The Fermi velocity of crystals of two elements and the search for a prescribed value

One of 14 crystals of two elements with a Fermi velocity of 4.07 ×10⁵ m/s, within a tolerance of 0.20 ×10⁵ m/s, is sought. The candidates are calculated in turn with PBEsol, using GPAW.

From earlier calculations, the mean nearest-neighbour distance is known for each of the candidates. The table below gives these values.

```
candidate    structure  mean nearest-neighbour distance (Å)
NbIr            P4/mmm                               2.7809
Fe3Ni       Cu3Au type                               2.4758
RuW               Cmmm                               2.6191
FeGe          P6_3/mmc                               2.3285
LaGa3       Cu3Au type                               3.1074
AgSn2           I4/mmm                               3.0109
InSe         CsCl type                               3.0755
MnFe            P4/nmm                               2.3935
GePb          wurtzite                               2.7244
CuPt3            P-6m2                               2.6561
MoN        zinc blende                               1.9910
VO           rock salt                               2.0726
CrN          NiAs type                               2.0008
TiNi            P4/mmm                               2.5725
```

Earlier results for crystals of two elements show that those with a larger mean nearest-neighbour distance mostly have a higher Fermi velocity. This is used to guide the choice of candidates. A value of 2.00 ×10⁵ m/s results for MnFe, the first candidate. A crystal with a larger mean nearest-neighbour distance is needed because the last value is too low. The choice falls on GePb (mean nearest-neighbour distance 2.7244 Å), which gives 4.17 ×10⁵ m/s. This crystal meets the target of 4.07 ×10⁵ m/s within the tolerance and is thus the one that was sought. The search required two runs.